Here's the question: at which strain along [100] under uniaxial stress does the transverse strain of Mg2As2O7 (C2/m) reach 0.56 %, to within 0.05 %? We answer it with PBEsol calculations in VASP. Our options for the calculation are -1.6, -0.8, +0.8 and +1.6 %. Any answer has to be one of these.

Starting with +0.8 %, the result is −0.24 %. With the value too low, and given that a crystal that is stretched in one direction usually shrinks across it, the next setting to try is −0.8 %. It gives 0.26 %. If the change were linear, the target would be at about −1.76 %. Nearest to that is −1.6 %, and the run there gives 0.53 %. Here the result is inside the tolerance, and the search is done after three runs.

To keep track, the table below lists every run in the order we made them.

```
strain (%)  transverse strain (%)
0.8                         −0.24
−0.8                         0.26
−1.6                         0.53
```